This search looks for the isotropic strain that gives GaAs (rock salt) a pressure of −5.4 GPa, to within 0.8 GPa. Each run is an r2SCAN calculation in the unnamed plane-wave code. Runs can be made at -3.98, +0.66, +1.16, +1.59, +2.67 and +5.47 % only.

At +0.66 %, the first result is −1.5 GPa. The result so far was too high. Since compressing the lattice raises the pressure, the next run used +2.67 %. It gave −5.4 GPa. This is close enough to the target. The search took two runs in all.